The biaxial strain in the (100) plane at which InAlSb2 (Pmn2_1) attains a given band gap

The question is at which biaxial strain in the (100) plane the band gap of InAlSb2 (Pmn2_1) reaches 0.26 eV, within 0.02 eV. Calculations with PBE in CP2K answer it. Calculations are available only at -1.5, -0.75, 0 and +1.5 %.

A first calculation at 0 % gives 0.16 eV. With the value too low and only one run so far, a second run at −0.75 % is needed. It yields 0.27 eV.

The search thus ends after two runs, the target of 0.26 eV being met within the tolerance. By interpolation between the runs, the setting for exactly 0.26 eV is about −0.682 %.